Goal: find the pressure at which the density of SeCO (R3m) reaches 2.94 g/cm³, within 0.05 g/cm³. Calculations with HSE06+D3 in VASP are used to answer this. Available settings for the runs: 0, 1, 2 and 4 GPa, and no others.

First run at 0 GPa: 2.31 g/cm³. With the value too low and the fact that pressure raises the density, 1 GPa is the next setting to run. It yields 2.69 g/cm³. A straight line through the last two runs reaches the target near 1.7 GPa. The nearest available setting is 2 GPa, which gives 2.92 g/cm³. That is within tolerance, so the search stops here.